The question was at which biaxial strain in the (001) plane the density of Li6HS2I (C2) reached 2.077 g/cm³, within 0.007 g/cm³. We answered it with MACE-MPA-0 calculations in MACE. We could run the calculations at -3, -1.5, 0, +1.5 and +3 % and at no other settings.

At 0 %, the first run gave 2.109 g/cm³. Stretching a crystal usually lowers its density. The value so far was too high, so this fixed the side to search. We ran +1.5 % and obtained 2.074 g/cm³. The target was 2.077 g/cm³, and this result fell within the tolerance. The search ended.